Calculations at the r2SCAN+rVV10 level in VASP are used here to find, one by one, which of 17 sheets that contain sulfur has an electron affinity of 6.0 eV, within 0.1 eV. Relaxation of the structures had been done with PBE+D3(BJ) before this step. From earlier calculations, band gap is already known for each candidate:

```
candidate	form	band gap (eV)
TiSn2S6	2 layers	0.78
ZrSnSe3S	single layer	1.06
MoSeS	single layer	1.78
ZrHf2S6	single layer	1.49
HfSn2S6	single layer	1.35
Ga2SeS	4 layers	1.84
MoS2	turned 180°, S over Mo	1.33
ZrS2	parallel, S over a deeper S	1.31
SiSn3S8	2 layers	1.50
TaReS4	single layer	1.44
Ga2InSe2S	single layer	2.33
HfTiSe2S2	single layer	0.20
CuH2SO5	2 layers	1.39
Bi2Se2S	3 layers	0.60
SnS2	parallel, S over a deeper S	1.81
Al2SeS	2 layers	1.97
WMoS4	single layer	1.92
```

Guiding the choice is a rule from earlier results for sheets that contain sulfur: as band gap rises, electron affinity mostly falls.

A first calculation on ZrSnSe3S yields 5.3 eV. Too low. Next is TiSn2S6, whose band gap of 0.78 eV is smaller, with a result of 5.9 eV. The search is complete after two runs, since this crystal meets the target.